At which biaxial strain in the (001) plane the minimum direct gap of SiGe5N8 (F-43m) comes to 1.779 eV, within 0.010 eV, is settled here by calculations with PBE in VASP. Within this work, runs are possible at -3, -2, -1 and 0 % and at no other settings.

A first run is made at 0 % and gives 1.912 eV.

A value that is too high at an end of the range leaves just one direction to go. So the search moves to -2 %. This run gives 1.784 eV. The tolerance is satisfied at this point, which concludes the search.